Finding a target Young's modulus within crystals of space group Cm that contain nitrogen

Goal: a Young's modulus of 240 GPa, with a tolerance of 7 GPa. Candidates: 12 crystals of space group Cm that contain nitrogen. Method: MACE-MPA-0 in MACE, one crystal per run. Earlier calculations give the volume per atom of each candidate:

| candidate | volume per atom (Å³) |
|---|---|
| AlGa3InAs4N | 21.6 |
| TaVN | 12.2 |
| Y3Sc2AlN6 | 12.8 |
| ZrSiN2O | 14.8 |
| Al3GaIn2N6 | 12.4 |
| TiSiN2O | 13.2 |
| YSc2In3N6 | 12.8 |
| Ta3Nb4VC5N3 | 11.2 |
| Y3ScGaInN6 | 13.1 |
| Ga6P5N | 18.9 |
| HfSiN2O | 14.3 |
| TaNb4VC2N4 | 10.8 |

In earlier results on crystals of space group Cm that contain nitrogen, volumes per atom and Young's moduli mostly move in opposite directions: a larger volume per atom, a lower Young's modulus. That guides the choice. Y3Sc2AlN6 comes first, with a Young's modulus of 222 GPa. Too low. A crystal with a smaller volume per atom comes next: TaVN, at 12.2 Å³. It gives 236 GPa. That matches 240 GPa within the tolerance, so this is the crystal.